## Selecting one of the crystals that contain potassium by its density

To find a density of 6.8 g/cm³, within 0.1 g/cm³, among 14 crystals that contain potassium, I ran r2SCAN calculations in VASP 6.6.1 for one candidate after another. For guidance, the table gives the known mean atomic mass of every candidate.

```
candidate   structure  mean atomic mass (u)
Cs3KAu4         Im-3m                153.21
KNaH4N2            Pm                 11.77
K2LiF6          P-62m                 22.12
KAuS             Cmcm                 89.38
KLaZr2O6         Amm2                 45.64
KPbBr3           Pnma                 97.20
K2TeOF4          Cmcm                 37.22
K2PdH4         I4/mmm                 26.95
K3NaIn4Te8       P422                101.27
K4I3Cl          Pm-3m                 71.57
Cs7KF8          Fm-3m                 70.09
K4CdAs2          R-3m                 59.81
KScTi2O6         Amm2                 27.58
KLaMgTeO6       F-43m                 42.59
```

The choice of the next candidate is guided by earlier results for crystals that contain potassium, in which a higher mean atomic mass mostly coincided with a higher density. For the first candidate, Cs7KF8, the density comes out as 4.4 g/cm³. That is too low, so the next candidate should have a higher mean atomic mass: Cs3KAu4, at 153.21 u. It gave 6.8 g/cm³. This crystal is accordingly the one that was being looked for, and no further candidates need to be examined.